This search looks for the strain along [001] under uniaxial stress at which the uniaxial stress of ZnSnPbSe4 (I-4) equals −0.375 GPa within 0.040 GPa. Each run is a PBEsol calculation in VASP. The workflow only runs at a fixed set of settings, so I can choose among -2, -1, +1 and +2 % and no other values.

Starting at −1 %, I get −0.198 GPa.

At this point the result was too high. It is known that more stretching needs more tensile stress, so the next run used −2 % and gave −0.379 GPa.

That is within the tolerance, so the search stops here.

Exactly −0.375 GPa would lie at about −1.98 %, interpolated between the runs.